The task is to determine the biaxial strain in the (001) plane that brings the Fermi velocity of Fe2CoCu (P2/m) to 2.730 ×10⁵ m/s within 0.010 ×10⁵ m/s. All runs use PBE in GPAW 26.7.0. The accessible settings are limited to 0, +1.2, +2.4 and +3.6 %.

The search starts at 0 %, which gives 3.005 ×10⁵ m/s.

Result of the first run, made at an extreme setting: too high. This leaves settings on one side only. +2.4 % is run next and gives 2.864 ×10⁵ m/s.

The step was too small. Going further, to +3.6 %, gives 2.737 ×10⁵ m/s.

This is within tolerance of the target, and the search ends.